To determine at which biaxial strain in the (0001) plane the density of GaInAsN (R3m) comes to 5.77 g/cm³ (within 0.01 g/cm³), we performed a series of PBE calculations with CP2K 2026.2. Runs can be carried out only at -1.2, 0, +1.2 and +2.4 %, with no intermediate settings.

Starting at 0 %, we obtain 5.68 g/cm³. With the current value too low, the choice of the next setting follows from the fact that stretching a crystal usually lowers its density. Accordingly, −1.2 % is calculated next and yields 5.76 g/cm³. The value is within the tolerance, which ends the search.